Which of 11 crystals of space group P3m1 has a minimum direct gap of 1.49 eV, within 0.08 eV? We calculate the minimum direct gap for one candidate at a time with LDA in ABINIT 10.8.3. All calculations start from structures that had already been relaxed with PBEsol.

Each candidate's mean atomic mass is known in advance, as the following table shows.

| candidate | mean atomic mass (u) |
|---|---|
| HfSi5C6 | 32.6 |
| Mg2SeS | 39.9 |
| GaInBP3 | 48.0 |
| Y2GaN3 | 48.3 |
| Al7GaN8 | 23.2 |
| Ca2AsCl | 47.6 |
| MgCdTeSe | 85.8 |
| Ca2PCl | 36.6 |
| Ca2BiCl | 81.1 |
| Ca2SbCl | 59.3 |
| Al3AsP2 | 36.3 |

Among crystals of space group P3m1, earlier results indicate that the mean atomic mass and the minimum direct gap tend to move in opposite directions. This is used to guide the choice. The search opens with Ca2SbCl, and its minimum direct gap is 1.25 eV. The last result is too low, which points to a crystal with a lower mean atomic mass. For Y2GaN3, with 48.3 u, we get 1.44 eV. That settles it: this is the crystal the search set out to find.